Finding the share of Ni replaced by Ru that gives NiSi2 (fluorite) the wanted mean nearest-neighbour distance

What we want is the share of Ni replaced by Ru at which NiSi2 (fluorite) has a mean nearest-neighbour distance of 2.353 Å, give or take 0.005 Å. To find it, we run PET-OMat-S calculations in UPET. Our options for the calculation are 0, 50, 75 and 100 %. Any answer has to be one of these.

We start at 50 % and get 2.383 Å. The result is too high. To find out which way to go, we need a second point, taken at 0 %, and it comes out at 2.351 Å. That is within the tolerance, so we stop.